Goal: among 13 crystals of three elements, find one whose minimum direct gap is 5.03 eV within 0.20 eV. Method: revPBE calculations in GPAW, one candidate after another. The structures used here are not relaxed with the same method. They were relaxed earlier with PBEsol. The table below lists the mean atomic mass of each candidate, which is already known.

| candidate | structure | mean atomic mass (u) |
|---|---|---|
| Al3As2P | Imm2 | 43.6 |
| MoBi2O6 | Cmce | 67.8 |
| SiPbC2 | P3m1 | 64.8 |
| NaAsF6 | R-3 | 26.5 |
| ScTaO4 | P-4m2 | 48.3 |
| Al3As2P | Cc | 43.6 |
| Li2WO4 | spinel | 37.4 |
| Ga2AsP | Cm | 61.3 |
| K3VO4 | I-42m | 29.0 |
| CdZnS2 | P3m1 | 60.5 |
| KZnAs | P6_3/mmc | 59.8 |
| ZrSiO4 | I4_1/amd | 30.6 |
| Zn4SeS3 | P3m1 | 54.6 |

The choice is guided by earlier results for crystals of three elements. In these, the crystals with a higher mean atomic mass mostly have a smaller minimum direct gap. Starting with ScTaO4, we obtain 3.00 eV. This is too low, so the next candidate should have a lower mean atomic mass. We take ZrSiO4, whose mean atomic mass is 30.6 u. It gives 5.00 eV. The result lies within the tolerance around the target, which makes this crystal the answer to the search.